Finding a crystal with a chosen Debye temperature among crystals that contain boron

Among 12 crystals that contain boron, we look for one whose Debye temperature comes to 700.5 K, allowing 40.0 K either way. We calculate the Debye temperature with PET-OMAD-S in UPET 0.3.1, one crystal at a time. Earlier calculations give us the volume per atom of every candidate. These values are collected in the following table.

| candidate | structure | volume per atom (Å³) |
|---|---|---|
| Mo6BC3 | Amm2 | 10.889 |
| B4SbAs2P | Pmm2 | 14.004 |
| V6BC3 | Amm2 | 9.039 |
| TaB | rock salt | 11.921 |
| B4Sb3As | P-43m | 16.709 |
| Ta4BC | I422 | 13.011 |
| B3PN2 | Imm2 | 7.625 |
| AlB4Sb2As3 | Imm2 | 16.927 |
| AlBSbP | R3m | 19.204 |
| ZrHf2B6 | R-3m | 9.866 |
| GaInB2N4 | I-4 | 8.916 |
| AlB3N4 | P-43m | 6.967 |

Earlier calculations on crystals that contain boron show a trend that guides our choice: crystals of this kind with a larger volume per atom mostly have a lower Debye temperature. Our first choice is AlBSbP, and the calculation gives 439.7 K. Too low. So the next pick has a smaller volume per atom. B4Sb3As, with 16.709 Å³, gives 453.6 K. Too low, so next comes B4SbAs2P with a smaller volume per atom of 14.004 Å³, giving 603.8 K. From a straight line through the two most recent results, we aim for a volume per atom of about 12.262 Å³. The nearest candidate left is TaB, at 11.921 Å³, and the calculation gives 517.2 K. Here the rule of thumb fails: TaB takes us away from the target. The volume per atom is a useful guide, but not the only thing that counts. We go on to the next step. Since the value is too low, a crystal with a smaller volume per atom is chosen next. This is ZrHf2B6, with 9.866 Å³, and it gives 709.0 K. That is within the tolerance, which means we have found the crystal we wanted.